Searching sheets that contain tin for a target effective hole mass

Which of 9 sheets that contain tin has an effective hole mass of 0.344 mₑ, within 0.040 mₑ? Each candidate is calculated in turn. The calculations use PBE+D3(BJ) in CP2K. The table below shows the minimum direct gap for each candidate. These values come from earlier calculations.

| candidate | form | minimum direct gap (eV) |
|---|---|---|
| GeSn2Se6 | single layer | 0.4 |
| GeSnS4 | 2 layers | 1.1 |
| Sn2SeS3 | 2 layers | 1.1 |
| SnSe2 | 2 layers | 0.9 |
| ZnSn7O8 | 2 layers | 1.4 |
| SnS2 | 3 layers | 1.7 |
| SnSeS | 4 layers | 0.7 |
| GeSn3S8 | single layer | 1.2 |
| MgSn5O6 | 2 layers | 1.8 |

Among sheets that contain tin, a larger minimum direct gap mostly goes with a larger effective hole mass. Earlier results show this. The choice of candidate follows from it.

1. The search starts with MgSn5O6. The result is 1.014 mₑ.
2. The result is too high. Next comes GeSn3S8, with a smaller minimum direct gap of 1.2 eV. Its value is 0.424 mₑ.
3. Too high. The next pick is GeSnS4, whose minimum direct gap is smaller, at 1.1 eV. The result is 0.591 mₑ.
4. The value for GeSnS4 lies further off than before. Other things besides the minimum direct gap matter. The search proceeds. Being above the target, this calls for a smaller minimum direct gap. SnSe2, at 0.9 eV, gives 0.331 mₑ.

This is the crystal sought. The search is complete.